Finding the strain along [1-100] under uniaxial stress that gives TiTe2 (CdI2 type) a wanted Fermi velocity

The aim is to find the strain along [1-100] under uniaxial stress at which TiTe2 (CdI2 type) has a Fermi velocity of 4.385 ×10⁵ m/s, to within 0.010 ×10⁵ m/s. Runs are made with PBE+D3(BJ) in VASP 6.6.1. Possible runs are restricted to the settings -1.2, 0, +1.2 and +2.4 %.

Starting at 0 %, the value comes out as 4.568 ×10⁵ m/s. That is higher than wanted, but from one run the direction is unclear. A run at +2.4 % gives 4.383 ×10⁵ m/s.

With this, the target 4.385 ×10⁵ m/s is met within the tolerance. The search is complete. If the runs are interpolated, the value 4.385 ×10⁵ m/s is reached at roughly +2.37 %.